I searched for the share of As replaced by P that gives AlGaIn2As4 (Cm) a lattice parameter b of 4.1131 Å, accepting a deviation of 0.0080 Å. All runs used PBEsol with the unnamed plane-wave code. Please keep in mind that only 0, 25, 75 and 100 % can be computed. Intermediate settings are not accessible.

At 100 %, the calculation gives 4.0013 Å. With the first run at the end of the available range giving a value that is too low, all remaining settings lie on one side of it. Of these, 25 % is tried next and gives 4.1178 Å. This meets the target within the tolerance. The search is complete after two runs.